The question is which of these 12 crystals that contain chlorine has a band gap of 2.06 eV, within 0.20 eV. The band gap is calculated with LDA in SIESTA 5.4.2, one candidate at a time.

Here is the formation energy of each candidate, taken from earlier calculations:

| candidate | structure | formation energy (eV/atom) |
|---|---|---|
| TaPtAs2Cl2 | Pm | -0.58 |
| Cu2BrCl | Pmc2_1 | -0.47 |
| YBi3Cl12 | Im-3m | -1.40 |
| Cu5AgCl6 | P3m1 | -0.53 |
| CuAgCl2 | P3m1 | -0.51 |
| NbPCl | R3m | -0.83 |
| CaCl2 | fluorite | -2.90 |
| NaTiAsCl | R3m | -1.07 |
| Na6Cr2BrClO8 | P4mm | -2.19 |
| CuBiNCl | R3m | -0.02 |
| Li6CdCl8 | Fm-3m | -1.99 |
| Cr2Ag6BrClO8 | P4mm | -1.14 |

Earlier results for crystals that contain chlorine show that those with a higher formation energy mostly have a smaller band gap. That guides the choice of the next candidate.

The search begins with CuBiNCl, which gives 0.26 eV. Too low. The next candidate is NbPCl, whose formation energy is lower at -0.83 eV/atom, and it gives 0.00 eV. NbPCl broke the rule of thumb and moved the result away from the target, so more than the formation energy is involved. The search continues. To bring the value up, the next candidate has a lower formation energy: Li6CdCl8 (-1.99 eV/atom). The result is 4.11 eV. A straight line through the last two results puts the target at a formation energy of about -1.41 eV/atom. Of the remaining candidates, YBi3Cl12 comes closest with -1.40 eV/atom, and it gives 1.98 eV. That is within the tolerance, so this crystal is the one being looked for.